## Identifying a crystal with a specified longitudinal speed of sound among crystals of three elements

The aim of this search is to find which of 10 crystals of three elements has a longitudinal speed of sound of 3.704 km/s, within 0.100 km/s. The longitudinal speed of sound is calculated for one candidate at a time with optB88-vdW in SIESTA 5.4.2.

The known values of mean atomic mass for the candidates are collected in the table below.

```
candidate                  mean atomic mass (u)
BaLiAs (P-6m2)                               73
TaNbAs2 (Imm2)                              106
BaSrF4 (R-3m)                                50
ZrHfN2 (P4/mmm)                              74
TiZnNi2 (Pmmm)                               58
ZnGeN2 (R-3m)                                42
In4Sb3P (P-43m)                             107
KHgCl3 (cubic perovskite)                    69
Mg3ZnO4 (Pm-3m)                              25
ZnAgPt2 (Pmmm)                              141
```

Within crystals of three elements, earlier results suggest that the longitudinal speed of sound is mostly lower where the mean atomic mass is higher. The candidates are chosen with this in mind.

The first candidate is ZnGeN2, whose longitudinal speed of sound comes out as 7.170 km/s.

Because the result is too high, a candidate with a higher mean atomic mass followed, namely In4Sb3P with 107 u. The calculated value is 3.614 km/s.

This crystal is therefore the one sought, and the search is concluded after two runs.